The target is a maximum atomic spin moment of 0.917 μB for SrRuO3 (I4/mcm), within 0.010 μB. I varied the biaxial strain in the (100) plane and calculated each setting with PBE in Quantum ESPRESSO. The settings available to me are -2.4, -1.6, -0.8 and 0 %, and nothing in between.

The first run, at 0 %, gives 1.007 μB. My first run sat at the very end of the available settings. Its value came out too high. So the search can only move in one direction. I ran -0.8 % next. The result is 0.979 μB.

A linear estimate through the last two runs points to about -2.57 %. -2.4 % is the nearest setting available, and it gives 0.895 μB. The results at -2.4 % and -0.8 % bracket the target. The next run was at -1.6 %, in between, and gives 0.944 μB. The target of 0.917 μB lies between the results for -2.4 % and -1.6 %. These two are neighbouring settings. Neither result is within the tolerance. The closer one is -2.4 %, with 0.895 μB. A straight line between the two results would reach the target at about -2.04 %.